### Setting the density of KIn9Co2 (P6/mmm) through the choice of biaxial strain in the (10-10) plane

Using Quantum ESPRESSO with PBEsol, we change the biaxial strain in the (10-10) plane for KIn9Co2 (P6/mmm) until its density lies within 0.03 g/cm³ of 7.21 g/cm³. Only -3, -1.5, 0, +1.5 and +3 % are available as settings for the runs.

We start at +1.5 % and obtain 7.09 g/cm³. The current result is too low. Because stretching a crystal usually lowers its density, the step goes to 0 %. It gives 7.22 g/cm³. The result is close enough to 7.21 g/cm³, and the search ends here.